# Matching a required substitution energy within a set of point defects in crystals that contain silicon

This entry documents a search among 9 point defects in crystals that contain silicon for a substitution energy of 5.098 eV (tolerance 0.200 eV), evaluating candidates individually with SevenNet-0+D3(BJ) in SevenNet. For reference, the changes in volume per atom of the candidates, taken from earlier calculations, are as follows.

```
candidate  crystal structure                      defect  change in volume (%)
CrSiTe3                  R-3   B-doped, cell of 30 atoms                -2.058
Si3Ge3N8                  Pm   O-doped, cell of 28 atoms                 0.152
In2Si2O7                C2/m  Te-doped, cell of 55 atoms                 0.417
ScNbSi2O8              I-4m2  In-doped, cell of 36 atoms                 4.934
Si3N4                  I-43d  Ge-doped, cell of 28 atoms                 1.451
Hf2SiGeO8                I-4  Ta-doped, cell of 24 atoms                -0.236
Si5GeN8                   Pm   O-doped, cell of 42 atoms                 0.058
MgSiO3                  C2/m  Cl-doped, cell of 30 atoms                 5.811
SiO2                I4_1/amd   B-doped, cell of 30 atoms                 0.369
```

The search draws on a tendency seen in earlier results for point defects in crystals that contain silicon, where those with a larger change in volume per atom mostly also have a higher substitution energy. The search starts with O-doped Si5GeN8, which gives -1.567 eV. Too low, so the search moves to a larger change in volume per atom. Cl-doped MgSiO3, with 5.811 %, gives 4.968 eV. This value lies within the tolerance, which identifies the crystal sought. The search stops after two runs.